# Which of the crystals that contain barium has the effective electron mass we want

Which of these 10 crystals that contain barium has an effective electron mass of 0.39 mₑ, within 0.01 mₑ? We find out by running revTPSS in VASP on one candidate at a time. The geometry comes from another method: we relax each crystal structure with PBE before computing anything else.

The table below collects the band gap of each candidate, as earlier calculations give it.

| candidate | structure | band gap (eV) |
|---|---|---|
| BaCa7Zn4S12 | Pm | 2.4 |
| BaSrHf2O6 | P4/mmm | 3.6 |
| Ba4TeSe3 | Pm-3m | 1.9 |
| BaSrTi2O6 | Pm | 2.2 |
| BaZn4Pb7S12 | Pm | 1.4 |
| Ba3Zr2HfO9 | P-3m1 | 3.3 |
| CsBa2AsCl2 | P-6m2 | 1.3 |
| BaSrF4 | R-3m | 6.8 |
| Ba2Sr2TeSe3 | P4/mmm | 2.0 |
| Ba2TiPbO6 | Fm-3m | 1.3 |

Earlier results for crystals that contain barium show that those with a larger band gap mostly have a larger effective electron mass. We use that to pick which candidate to try.

First up is BaZn4Pb7S12. It comes out at 0.30 mₑ. Since we're below the target, we try BaCa7Zn4S12, with its larger band gap of 2.4 eV. It gives 0.52 mₑ. A straight line through the last two results aims at a band gap near 1.8 eV. So we run Ba4TeSe3, whose band gap of 1.9 eV is the closest left, and get 0.40 mₑ. We hit the target with Ba4TeSe3, at 0.40 mₑ, after three runs.